Which of 8 crystals that contain germanium has a band gap of 0.7 eV, within 0.1 eV? The band gap is calculated for one candidate at a time with rSCAN in GPAW 26.7.0. Before these calculations, the crystal structures had been relaxed with PBE.

The following table lists the candidates with their mean atomic mass, which is known beforehand.

| candidate | structure | mean atomic mass (u) |
|---|---|---|
| TiGeO4 | I4_1md | 30.75 |
| Ge3N4 | Fd-3m | 39.13 |
| Si3Ge | R3m | 39.22 |
| TiGeO4 | Cmmm | 30.75 |
| SnGeSiC | R3m | 57.86 |
| NbGe2 | P6_222 | 79.39 |
| HfNbSi2Ge2 | C2 | 78.80 |
| Ti3NbSi2Ge2 | Pmmm | 54.74 |

The choice of candidates is guided by a trend seen in earlier results for crystals that contain germanium: where the mean atomic mass is higher, the band gap is mostly smaller.

Starting with Ge3N4, the calculated band gap is 2.3 eV. The value is too high. We move to a higher mean atomic mass and take HfNbSi2Ge2 (78.80 u), which gives 0.0 eV. Because the last result falls short of the target, SnGeSiC is taken next for its lower mean atomic mass of 57.86 u. Its result is 0.0 eV. The value is too low. We move to a lower mean atomic mass and take Si3Ge (39.22 u), which gives 0.7 eV. The search stops at Si3Ge, whose value of 0.7 eV is close enough to 0.7 eV. It took four runs.